The goal is a formation energy of −0.716 eV/atom for Zn4TeSe2S (P-42m), within 0.004 eV/atom. We vary the share of Zn replaced by Cd and calculate with r2SCAN in GPAW. Calculations are available only at 0, 25, 50, 75 and 100 %.

Run one uses 25 % and gives −0.753 eV/atom. The value lies below the target. A second run, at 50 %, gives −0.732 eV/atom and shows the direction. A linear estimate from the last two runs gives about 69 %. We run at 75 %, the closest setting, and obtain −0.716 eV/atom. This is within the tolerance of the target, so the search stops.